### A crystal with a chosen transverse speed of sound among crystals that contain cadmium

Here is how I searched the 12 crystals that contain cadmium for one with a transverse speed of sound of 1.92 km/s, to within 0.02 km/s. Each transverse speed of sound was calculated separately with PET-OMAD-S in UPET 0.3.1.

Earlier calculations give the mean nearest-neighbour distance for every candidate, and I have collected these in the following table.

\begin{tabular}{lrr}
\hline
candidate & structure & mean nearest-neighbour distance (Å) \\
\hline
Cd8TeSe3S4 & P3m1 & 2.5630 \\
Ca4ZnCdN4 & Cmmm & 2.1124 \\
Tl2CdSnSb4 & Cm & 2.8169 \\
MgCd2SeS2 & P3m1 & 2.5013 \\
Li2Cd5 & P4/mbm & 2.9125 \\
BeCd3TeSe3 & P3m1 & 2.5030 \\
Zn2Cd2TeSe2S & P2 & 2.4678 \\
Cd7Pt3 & Im-3m & 2.7489 \\
Ca3CdHg2 & P-3m1 & 3.1997 \\
CdHgTeSe & P3m1 & 2.6935 \\
LiCdSn & P6\_3/mmc & 2.9335 \\
Cd8Te6SeS & F-43m & 2.6839 \\
\hline
\end{tabular}

For crystals that contain cadmium, earlier results show the mean nearest-neighbour distance and transverse speed of sound mostly move in opposite directions: where the mean nearest-neighbour distance is larger, the transverse speed of sound is mostly lower. That guided the choice. I started with Cd8Te6SeS, whose transverse speed of sound came out at 1.49 km/s. To bring the value up, the next candidate needed a smaller mean nearest-neighbour distance, so I took Zn2Cd2TeSe2S (2.4678 Å), which gave 1.91 km/s. That makes this crystal the one being looked for, and the search stops here.